# Finding the biaxial strain in the (001) plane at which Na2S (antifluorite) reaches a given minimum direct gap

Problem: find the biaxial strain in the (001) plane for which the minimum direct gap of Na2S (antifluorite) equals 2.62 eV within a tolerance of 0.01 eV. Calculations use LDA in SIESTA. Consider only -2, -1, 0, +1 and +2 %, since runs at any other setting are not possible here.

A first calculation at 0 % gives 2.56 eV. The first value lies below the target. A second run at +1 % is needed to find the direction, and it yields 2.48 eV.

The line through the two most recent results meets the target at roughly -0.8 %. Rounded to an available setting, this is -1 %, giving 2.59 eV. A straight line through the last two runs reaches the target at about -1.5 %. The nearest available setting is -2 %, which gives 2.62 eV. Since this agrees with the target 2.62 eV within the tolerance, the search stops here.